We want the biaxial strain in the (0001) plane at which the density of Se (P3_121) comes to 5.32 g/cm³, give or take 0.02 g/cm³. Calculations with PBE+D3(BJ) in GPAW should tell us. The settings available for runs are -2.4, -1.2, 0, +1.2 and +2.4 %, and only those.

We start at 0 % and get 5.42 g/cm³. So far the result is too high. We know that stretching a crystal usually lowers its density, so that points to +2.4 % as the next setting. It gives 5.23 g/cm³. The straight line through the two most recent runs hits the target around +1.3 %. At +1.2 %, the nearest available setting, we get 5.32 g/cm³. Good enough: it is inside the tolerance band around 5.32 g/cm³, so no further runs are needed.